Among 10 crystals of three elements, we seek one whose volume per atom equals 26.86 Å³ within 0.70 Å³, evaluating the candidates one after another with PBE in VASP.

The following table collects the mean atomic mass, which is known in advance for all candidates.

<table>
<tr><th>candidate</th><th>structure</th><th>mean atomic mass (u)</th></tr>
<tr><td>Cd4SbO</td><td>I4/mmm</td><td>97.90</td></tr>
<tr><td>SnPb3S4</td><td>R3m</td><td>108.57</td></tr>
<tr><td>NbFe2N3</td><td>P6/mmm</td><td>41.10</td></tr>
<tr><td>MgGa3As3</td><td>Pmmm</td><td>65.46</td></tr>
<tr><td>CoSiGe3</td><td>P6/mmm</td><td>60.98</td></tr>
<tr><td>ZrSi3O8</td><td>C2</td><td>25.29</td></tr>
<tr><td>RbTaTl2</td><td>P6_3/mmc</td><td>168.79</td></tr>
<tr><td>HfIrB3</td><td>P-6m2</td><td>80.63</td></tr>
<tr><td>LiBH3</td><td>Cm</td><td>4.15</td></tr>
<tr><td>Zr2TiH6</td><td>Fm-3m</td><td>26.26</td></tr>
</table>

The choice of candidates was guided by earlier results for crystals of three elements, in which a higher mean atomic mass mostly came with a larger volume per atom.

For the first candidate, ZrSi3O8, the calculation gives 18.27 Å³.

This is too low, so a crystal with a higher mean atomic mass comes next: HfIrB3, whose mean atomic mass is 80.63 u. It gives 15.93 Å³.

The result for HfIrB3 moved away from the target, against the rule of thumb, so the mean atomic mass is not all that counts. The search continues. With the result too low, the search moves to RbTaTl2, whose mean atomic mass of 168.79 u is higher, and obtains 26.79 Å³.

This crystal therefore meets the target of 26.86 Å³, which completes the search after three runs.